## Determination of the share of Zn replaced by Cd that gives Mg2Zn3O5 (Imm2) a prescribed band gap

This entry determines the share of Zn replaced by Cd at which Mg2Zn3O5 (Imm2) attains a band gap of 1.133 eV, within a tolerance of 0.050 eV. The calculations use PBEsol and were run in Quantum ESPRESSO 7.5. Only the settings 0, 33.3, 66.7 and 100 % are accessible to calculation.

A first calculation at 0 % yields 1.560 eV. A value that is too high at the extreme setting used first confines the search to one side. Accordingly, the next run is made at 33.3 % and gives 1.144 eV. The result is thus close enough to the target, and the search is complete after two runs.